**Pressure required for a target minimum direct gap in GeSn3O8 (I-42m)**

Calculations with r2SCAN in the unnamed code were used to find the pressure at which the minimum direct gap of GeSn3O8 (I-42m) came to 2.34 eV, to within 0.04 eV. Runs were available for 0, 5, 10 and 15 GPa, and only for these.

The first run, at 0 GPa, gave 1.86 eV.
Next came 5 GPa, which gave 2.11 eV. It was chosen because the first run, made at an extreme setting, had given a value that was too low, leaving settings on one side only.
From the last two runs, a linear estimate placed the target near 9.6 GPa. Since 10 GPa was the closest available setting, it was used, giving 2.35 eV.
This lay close enough to 2.34 eV, and the search was ended after three runs.